# Finding the pressure that gives SiS2 (Ibam) the wanted width of the top valence band

The question is simple to state: what pressure gives SiS2 (Ibam) a width of the top valence band of 1.34 eV, to within 0.03 eV? Calculations with r2SCAN in the unnamed code provide the answer. I can only run the calculation at the following settings: 0, 0.3, 0.7, 1.5, 4.2, 5, 7.5, 10 and 18 GPa.

I begin at 5 GPa, which gives 1.12 eV.
The value so far is too low, but I do not yet know which way to go. A second run at 18 GPa gives 1.33 eV.
That meets the tolerance, and the search is complete.